At which pressure does Ti3TaSi4 (Pmmm) reach a density of 6.340 g/cm³, within 0.010 g/cm³? PET-MAD-S 1.6 calculations in UPET answer this. The calculations can be run at 0, 1.5, 3 and 4.5 GPa and at no other setting.

The first run, at 0 GPa, gives 6.144 g/cm³. The value is too low. Since pressure raises the density, the next setting is 1.5 GPa, which gives 6.212 g/cm³.

A linear estimate puts the target at about 4.3 GPa, so 4.5 GPa is next and gives 6.343 g/cm³. This lies within the tolerance. Done after three runs.

Each run described so far appears below, first to last.

```
pressure (GPa)  density (g/cm³)
0                         6.144
1.5                       6.212
4.5                       6.343
```